Using revPBE+D3(BJ) in CP2K, we search for the biaxial strain in the (0001) plane at which Cd2TeSe (R3m) has a volume per atom of 30.91 Å³, to within 0.06 Å³. Calculations are available only at -2, -1, 0, +1 and +2 %.

Starting at 0 %, we obtain 31.20 Å³. It is known that stretching a crystal usually gives it more volume. As the result was too high, the search moved to -1 % and obtained 30.88 Å³. This value falls within the tolerance, and no further runs are needed. Exactly 30.91 Å³ would follow at about -0.91 %, by interpolation between the runs.